Which of 8 single layers has a minimum direct gap of 1.09 eV, within 0.04 eV? The candidates are calculated one by one with PBE in the unnamed code.

Values of the mean nearest-neighbour distance, known from earlier calculations, are tabulated below for all candidates.

| candidate | mean nearest-neighbour distance (Å) |
|---|---|
| HfTiSiGeTe8 | 2.7134 |
| GaBiTe2Se | 2.6369 |
| As2Te3 | 2.7321 |
| Al2SeS | 2.4000 |
| As2Se3 | 2.5178 |
| PtSe2 | 2.5286 |
| As2S3 | 2.3213 |
| V2MoO8 | 1.7227 |

Earlier results for single layers show that those with a larger mean nearest-neighbour distance mostly have a smaller minimum direct gap. This guides the choice of candidates. The search begins with Al2SeS, which gives 2.67 eV. With the value too high, As2Te3 is chosen next for its larger mean nearest-neighbour distance of 2.7321 Å. Its result is 0.71 eV. A straight line through the last two results puts the target at a mean nearest-neighbour distance of about 2.6677 Å. Of those left, GaBiTe2Se comes nearest (2.6369 Å), and it gives 1.08 eV. The search is complete, since this crystal meets the target, 1.09 eV.